The aim is to find the biaxial strain in the (001) plane that gives Ge2SiN4 (Cc) a volume per atom of 10.349 Å³, to within 0.040 Å³. Runs with PBEsol in VASP settle the question. Runs are available only at the following settings: -2.4, -1.2, 0, +1.2 and +2.4 %.

A first run at 0 % yields 10.704 Å³. The value so far is too high. Since stretching a crystal usually gives it more volume, the next setting to try is -2.4 %, and it gives 10.348 Å³. This is close enough to 10.349 Å³, so no further runs are needed. To hit 10.349 Å³ exactly, interpolation between the runs gives a setting of about -2.39 %.